The minimum direct gap across crystals that contain sulfur: a search for one value

Using mBJ in VASP, we calculate the minimum direct gap of 11 crystals that contain sulfur one at a time until one reaches 1.146 eV, within 0.070 eV. The structures come from an earlier relaxation with r2SCAN.

For each candidate, the table gives the known mean atomic mass.

```
candidate,structure,mean atomic mass (u)
Na3SbSeS3,R3m,45.7
GeS2O6,P2_1/c,25.9
Sn2TeS3,C2,76.9
Cd2Hg2SeS3,P3m1,100.1
ZnPbS2,P3m1,84.2
ZnHgTeS,P3m1,106.4
CdPbS2,P3m1,95.9
Zn2HgS3,R3m,71.3
Sc2PbB2S7,R32,45.3
MgPbS2,P3m1,73.9
Al3InS6,Cm,38.8
```

Among crystals that contain sulfur, a higher mean atomic mass mostly goes with a smaller minimum direct gap, according to earlier results. This guides our next pick.

First we calculate Sc2PbB2S7, which gives a minimum direct gap of 3.002 eV. That is too high, so we turn to a crystal with a higher mean atomic mass: ZnPbS2, with 84.2 u. It gives 2.289 eV. We need a lower value, so we choose ZnHgTeS, with a higher mean atomic mass of 106.4 u. Its result is 0.367 eV. We fit a straight line to the last two results and read off a mean atomic mass of about 97.4 u. Next is CdPbS2, whose mean atomic mass of 95.9 u is closest. It gives 2.748 eV. Joining the last two results with a straight line, we expect the target near a mean atomic mass of 103.0 u. The nearest candidate left is Cd2Hg2SeS3, with 100.1 u. It yields 1.195 eV. So this is the crystal we want. The search takes five runs in total.